Goal: a density of 11.29 g/cm³ (tolerance 0.02 g/cm³) for LaPt2SiGe (Pmm2), by adjusting the biaxial strain in the (100) plane. Method: PBEsol in GPAW. In this setup, runs are possible only at 0, +1.5, +3 and +4.5 %.

At +4.5 %, the first result was 10.81 g/cm³. The value so far is too low. Since stretching a crystal usually lowers its density, I moved to +3 %, which gave 10.96 g/cm³. From a straight line through the last two runs I expected the target near -0.3 %. The run at 0 %, the nearest setting, gave 11.30 g/cm³. The result lies within the tolerance of the target, so no further runs are needed.